Search over biaxial strain in the (0001) plane for a wanted basal-plane Drude plasma energy in Y2C (R-3m)

For Y2C (R-3m), find the biaxial strain in the (0001) plane that gives a basal-plane Drude plasma energy of 3.10 eV, within 0.03 eV. Method PBEsol, program VASP. Choice of setting is restricted to -3, -2, -1 and 0 %.

Start at 0 %, giving 2.89 eV. Too low at the first run, which used the outermost setting. The next run therefore uses -2 % and gives 3.16 eV. Since the target falls between -2 % and 0 %, -1 % is tried. It gives 3.03 eV. -2 % and -1 % are neighbouring settings, and the target of 3.10 eV falls between their results, yet neither result is within tolerance. The search ends without a match. The closest result is 3.16 eV, for -2 %. Linear interpolation puts the target at about -1.5 %.